**Setting share of Br replaced by Cl so that GaNiS2Br2 (single layer) has the wanted lattice parameter a**

Question: at which share of Br replaced by Cl does the lattice parameter a of GaNiS2Br2 (single layer) reach 3.463 Å, within 0.006 Å? Answered with PET-OMat-S calculations in UPET. The available settings are 0, 25, 50, 75 and 100 %, and no runs can be made at other values.

At 0 % the calculation gives 3.486 Å.

The first run used a setting at one end of the available range, and its value came out too high. Only settings on one side remain, so the next run uses 50 %. It gives 3.429 Å.

Drawing a straight line through the last two results gives about 20 %. 25 % is the nearest setting and yields 3.460 Å.

This is within the tolerance, so the search ends.